For CuAu3 (Cu3Au type), the biaxial strain in the (001) plane is changed until the volume per atom is 16.668 Å³, within 0.005 Å³. All runs are done with PBE in SIESTA. Only the values 0, +0.5, +1 and +1.5 % can be sampled in the calculations.

The first run, at 0 %, gives 16.567 Å³.

The value is too low at this point. We moved to +0.5 %, since stretching a crystal usually gives it more volume. The new value is 16.608 Å³.

A straight line through the last two runs reaches the target at about +1.23 %. The nearest available setting is +1 %, which gives 16.657 Å³.

The value moved toward the target but did not reach it. The next run goes further, to +1.5 %. It gives 16.671 Å³.

The value is within the tolerance. No further runs are needed. The search took four runs.